To find which of 12 crystals of space group P-43m had an elastic constant C44 of 64 GPa (tolerance 2 GPa), I calculated the elastic constant C44 candidate by candidate using GPAW with PBE. The table below lists the formation energy of each candidate, taken from earlier calculations.

```
candidate   formation energy (eV/atom)
K4SnS4                         -0.9665
Cd4TeSe3                       -0.5781
Si3Ge5                          0.0267
Zn4TeSe3                       -0.6341
Si5Sn3                          0.1411
Si7Sn                           0.0776
NaLi4Ag3S4                     -0.7937
Y4P2S3                         -1.3830
Si3SnC4                         0.0945
Al4As3P                        -0.5172
In4SbAs3                       -0.2051
Rb4SeS4                        -0.6867
```

In earlier results for crystals of space group P-43m, the elastic constant C44 was mostly higher when the formation energy was higher, which I used to pick the next candidate.

I started with In4SbAs3, which gave 30 GPa.

The result fell short, so the next pick was Si3SnC4, which has a higher formation energy (0.0945 eV/atom). That gave 185 GPa.

A linear estimate from the previous two results put the target at a formation energy near -0.1394 eV/atom. Next was Si3Ge5, whose formation energy of 0.0267 eV/atom was the closest left, and it came out at 64 GPa.

With 64 GPa, Si3Ge5 met the target, and I stopped there after three runs.